## Finding the share of Te replaced by Se that gives Bi2Te3 (R-3m) a chosen volume per atom

Which share of Te replaced by Se gives Bi2Te3 (R-3m) a volume per atom of 34.89 Å³, within 0.30 Å³? This is found by calculation, with PET-MAD-S 1.6+D3(BJ) in UPET 0.3.1. Runs are possible only at 0, 16.7, 50, 83.3 and 100 %.

At 83.3 %, the first calculation gives 29.73 Å³. That is too low, and one run does not show which way to go. A second run at 100 % gives 28.79 Å³. Wrong direction. The next run is at 50 %, on the other side, and gives 31.69 Å³.

Right direction, too short a step. At 16.7 %, further on, the value is 33.87 Å³. Drawing a straight line through the last two results puts the target near 1 %. At 0 %, the nearest available, the value is 35.01 Å³. This is close enough, and the search ends.